Finding the biaxial strain in the (001) plane that gives Ba2SnO4 (I4/mmm) a chosen maximum zone-centre phonon frequency without LO shift

The maximum zone-centre phonon frequency without LO shift of Ba2SnO4 (I4/mmm) is to be brought to 591 cm⁻¹, within 6 cm⁻¹, by a suitable choice of biaxial strain in the (001) plane. The calculations use PBEsol in VASP. Only the settings -1.5, 0, +1.5 and +3 % are available for runs.

At −1.5 %, the first run yields 652 cm⁻¹. The first run used a setting at one end of the available range, and its result was too high. Only settings on one side of it remain, so the next run uses +1.5 %, which gives 543 cm⁻¹.

A straight line through the last two runs reaches the target at about +0.2 %. The nearest available setting is 0 %, which gives 595 cm⁻¹. The result lies within the tolerance, and the search stops here.